This search covers 9 crystals of space group P-6m2 that contain cobalt. The aim is a formation energy of -0.046 eV/atom, within 0.009 eV/atom, calculated with r2SCAN in the unnamed plane-wave code, one crystal after another. Below, the table gives each candidate with its volume per atom from earlier calculations.

```
candidate    volume per atom (Å³)
TiCo6W                     11.160
Th2Co3Au                   20.109
CoPdRu2Si2                 12.770
Co3Cu5                     12.437
MgCo6Si2Ge4                12.374
Th2CoAu3                   22.176
TiCo6Mo                    11.134
TaCo6W                     11.417
TiTaCo6                    11.423
```

Among crystals of space group P-6m2 that contain cobalt, a larger volume per atom mostly goes with a lower formation energy, according to earlier results. The search uses this to pick candidates. The calculation for Co3Cu5, our first pick, gives 0.391 eV/atom. That is too high, so we move to a crystal with a larger volume per atom: Th2CoAu3, at 22.176 Å³. It gives -0.506 eV/atom. Since the value is too low, we try CoPdRu2Si2, which has a smaller volume per atom (12.770 Å³). Result: -0.217 eV/atom. The search ends with no match after three runs. Judging by the results and the guiding rule, the wanted volume per atom lies between 12.437 Å³ and 12.770 Å³, but the untried candidates offer nothing there. The best result remains -0.217 eV/atom for CoPdRu2Si2.